The question is which biaxial strain in the (100) plane brings the mean nearest-neighbour distance of Tl5Te3 (I4/mcm) to 3.1862 Å, within 0.0030 Å. Calculations with PBEsol in VASP answer it. The available settings are -2, -1, 0, +1 and +2 %. No others can be run.

Run one is at 0 %. It gives 3.1591 Å. The value so far is too low. It is known that stretching a crystal usually moves its atoms apart. This points to +1 %. The run there gave 3.1720 Å. The linear estimate from the last two runs is about +2.1 %. The closest setting on offer is +2 %. The result is 3.1844 Å. This is within the tolerance. The search ends.